We determine the biaxial strain in the (100) plane at which the density of Ta3NbO10 (Pmm2) reaches 7.396 g/cm³, within 0.020 g/cm³, using PBE calculations in VASP 6.6.1. Calculations are available only at -1, 0, +1 and +2 %.

Starting at +1 %, we obtain 7.271 g/cm³. The value so far is too low. Since stretching a crystal usually lowers its density, the next run used −1 %, which gave 7.541 g/cm³. A straight line through the two most recent points meets the target near +0.1 %. The run at 0 %, the nearest possible setting, yields 7.404 g/cm³. With this, the search for 7.396 g/cm³ is complete after three runs.